A step-by-step screen of crystals that contain germanium for a wanted c-axis thermal expansion coefficient at 300 K

Suppose we need a crystal with a c-axis thermal expansion coefficient at 300 K of 9.19 ×10⁻⁶/K, within 0.70 ×10⁻⁶/K, and we have 11 crystals that contain germanium to choose from. The c-axis thermal expansion coefficient at 300 K is calculated with PBEsol in Quantum ESPRESSO, one candidate at a time.

Before we start, it helps to look at what earlier calculations tell us. The following table gives the formation energy for each candidate.

```
candidate,formation energy (eV/atom)
GeSiC2 (P-4m2),0.05
CaGe2 (R-3m),-0.52
SiGe (P-3m1),0.03
ZnGeN2 (R-3m),0.06
CdGeN2 (R3m),0.21
MgGeN2 (R-3m),-0.51
BaAlGeH (P3m1),-0.57
GeTe (R3m),-0.10
BaScGeH (P-6m2),-0.60
MgGeN2 (R3m),-0.48
MoSiGe (I4mm),-0.40
```

To choose among the candidates, we rely on earlier results for crystals that contain germanium. In those, a higher formation energy has mostly been accompanied by a smaller c-axis thermal expansion coefficient at 300 K.

1. For BaScGeH, the first candidate, the result is 33.98 ×10⁻⁶/K.
2. The result is too high. Following our rule, we turn to CdGeN2, which has a higher formation energy of 0.21 eV/atom, and obtain 1.38 ×10⁻⁶/K.
3. From a linear estimate based on the last two results, the target lies at a formation energy of about 0.02 eV/atom. Among those left, SiGe is nearest (0.03 eV/atom) and gives 4.25 ×10⁻⁶/K.
4. This is too low, so we next try a crystal with a lower formation energy: GeTe, whose formation energy is -0.10 eV/atom. It gives 8.04 ×10⁻⁶/K.
5. That falls short of the target, so we move to a lower formation energy and calculate MoSiGe (-0.40 eV/atom). The result is 9.63 ×10⁻⁶/K.

We have found a suitable crystal: MoSiGe, with 9.63 ×10⁻⁶/K, after five runs in total.